Strain along [1-100] under uniaxial stress as a means of setting the band gap of WMoSe2S2 (P-6m2)

We seek the strain along [1-100] under uniaxial stress at which the band gap of WMoSe2S2 (P-6m2) equals 0.532 eV to within 0.006 eV. The calculations use r2SCAN+D3(BJ) as implemented in VASP 6.6.1. Runs are limited to -0.5, 0, +0.5 and +1 %, and no intermediate settings are available.

The first run, at -0.5 %, gives 0.612 eV.

At the extreme setting used first, the value was too high. Settings on one side are therefore the only ones left, and +0.5 % was tried next. It gave 0.531 eV.

With this, the target of 0.532 eV is met within the tolerance, and the search stops here.